At which pressure does the band gap of La4Y2O9 (C2/m) reach 4.15 eV, within 0.01 eV? Calculations with r2SCAN in VASP 6.6.1 answer the question. The crystal structures had been relaxed with PBEsol before these calculations. Calculations are available only at 0, 5, 10 and 15 GPa.

Starting at 0 GPa, the result is 4.24 eV. At the first setting, which lies at the edge of the range, the value was too high. The search continues on the only side left, with 5 GPa, and the result is 4.21 eV. A linear estimate from the two latest runs gives about 15.0 GPa. Running at 15 GPa, the closest available setting, yields 4.15 eV. Since the value is now within the tolerance, no further runs are needed. The search took three runs in all.